Which of 9 crystals of space group P-62m that contain germanium has a density of 9.69 g/cm³, within 0.10 g/cm³? The density is calculated with r2SCAN in VASP, one candidate at a time.

For all candidates the mean atomic mass is known beforehand. The table below gives it.

| candidate | mean atomic mass (u) |
|---|---|
| Ni2Ge | 63.34 |
| Pd2Ge | 95.16 |
| CaAuGe | 103.23 |
| TiCoGe | 59.81 |
| NiPdGe | 79.25 |
| Zr3Ta3NiGe2 | 113.39 |
| CaAgGe | 73.53 |
| Pt2Ge | 154.26 |
| ScAgGe | 75.15 |

To choose among the candidates, we use what earlier results for crystals of space group P-62m that contain germanium show: a higher mean atomic mass mostly comes with a higher density.

1. The search starts with ScAgGe, which gives 6.78 g/cm³.
2. The value is too low. A higher mean atomic mass should help, so Pd2Ge (95.16 u) is next. Its result is 10.48 g/cm³.
3. The value is too high. A lower mean atomic mass should help, so NiPdGe (79.25 u) is next. Its result is 9.73 g/cm³.

This crystal is the one that was looked for, so the search ends here.